## Searching among crystals that contain zirconium for a given mean nearest-neighbour distance

Which of 16 crystals that contain zirconium has a mean nearest-neighbour distance of 2.7456 Å, within 0.0400 Å? The mean nearest-neighbour distance is calculated with PBE in GPAW 26.7.0, one candidate at a time. For all candidates, the mean atomic mass is known in advance:

| candidate | mean atomic mass (u) |
|---|---|
| ZrSnPb2O6 (I4/m) | 72 |
| ZrFeH2 (Cmmm) | 37 |
| ZrCrAgTe4 (P2/m) | 109 |
| Zr2HfMoO8 (P-4m2) | 49 |
| ZrTi3O8 (I-42m) | 30 |
| ZrVC2 (P4/mmm) | 42 |
| ZrSnO4 (P-4m2) | 46 |
| Zr6GaSn (P-6m2) | 92 |
| Y2Zr2O7 (Fd-3m) | 43 |
| ZrWTe8 (P422) | 130 |
| ZrTiMn2O6 (R3) | 34 |
| ZrHfNbN3 (P3m1) | 67 |
| ZrHf2C3 (Cmcm) | 81 |
| ZrTiS4 (P2_1) | 45 |
| ZrGa3 (I4/mmm) | 75 |
| ZrAl2Cu (P4/nmm) | 52 |

The mean atomic mass serves as a guide here, since earlier results for crystals that contain zirconium show that a higher mean atomic mass mostly comes with a larger mean nearest-neighbour distance. We start with ZrTi3O8 and obtain 1.9066 Å. The value falls short of the target, so the next candidate has a higher mean atomic mass. Zr6GaSn, at 92 u, gives 3.0751 Å. The linear estimate is a mean atomic mass of about 75 u. Of the remaining candidates, ZrGa3 comes closest with 75 u, and it gives 2.7709 Å. ZrGa3 reaches 2.7709 Å, close enough to 2.7456 Å, and the search ends after three runs.